Using LDA in Quantum ESPRESSO 7.5, candidates from 11 crystals that contain aluminium are calculated one after another until one has a formation energy of −3.144 eV/atom, within 0.100 eV/atom. The mean nearest-neighbour distance of each candidate, known from earlier calculations:

```
candidate    structure  mean nearest-neighbour distance (Å)
ScAlGa2N4         Cmmm                               2.0621
ScAlN2              Cm                               1.9782
YAlGaN3             Cm                               1.9450
AlGaIn2O6           R3                               1.9442
Al5InPN5          P3m1                               1.9404
AlCd2AgS4        I-42m                               2.3379
AlRu           WC type                               2.5258
Zr3Al3Cu2Pt      P-62m                               2.5761
Sc3AlPb          Pm-3m                               2.6995
NbAlO4            C2/c                               1.8422
CsZn2Al2        I4/mmm                               2.8014
```

The choice is guided by earlier results for crystals that contain aluminium: where the mean nearest-neighbour distance is larger, the formation energy is mostly higher as well.

First: Sc3AlPb, with a formation energy of 0.056 eV/atom.

Above the target. A smaller mean nearest-neighbour distance is tried with Al5InPN5 (1.9404 Å), which gives −1.269 eV/atom.

Too high. Next comes NbAlO4, with a smaller mean nearest-neighbour distance of 1.8422 Å, giving −3.183 eV/atom.

This is the crystal the search was for, and no further candidate is checked.